**Pressure as a handle on the lattice parameter a of Ga4As3P (P3m1)**

The question here is which pressure brings the lattice parameter a of Ga4As3P (P3m1) to 3.96 Å, with a tolerance of 0.01 Å. The runs were done with GFN1-xTB in tblite 0.8.0. The set of possible settings is limited to 0, 1.5, 3, 4.5 and 6 GPa.

The search begins with a run at 0 GPa, which gives 4.04 Å.

So far the result is too high, and pressure usually shortens the lattice parameters. That points to 1.5 GPa as the next setting. It gives 4.01 Å.

From the last two runs, a linear estimate places the target at about 4.0 GPa. At 4.5 GPa, the nearest available setting, we obtain 3.95 Å.

This is within the tolerance, so the search ends here.